Using VASP with LDA, we determined which biaxial strain in the (111) plane brings the product of resistivity and mean free path of W (bcc) to 7.62 ×10⁻¹⁶ Ω m², allowing a deviation of 0.04 ×10⁻¹⁶ Ω m². Runs are available at -2, -1, 0, +1 and +2 % and at no other settings.

At 0 %, the calculated value is 7.43 ×10⁻¹⁶ Ω m². Since the first value is below the target and its dependence on the setting is not yet known, a second run at -1 % was made. The result is 7.17 ×10⁻¹⁶ Ω m². The last two values, joined by a straight line, point to about +0.7 %. Since +1 % is the closest available setting, it was used next and gives 7.64 ×10⁻¹⁶ Ω m². As this falls within the tolerance, the search stops, having taken three runs in total.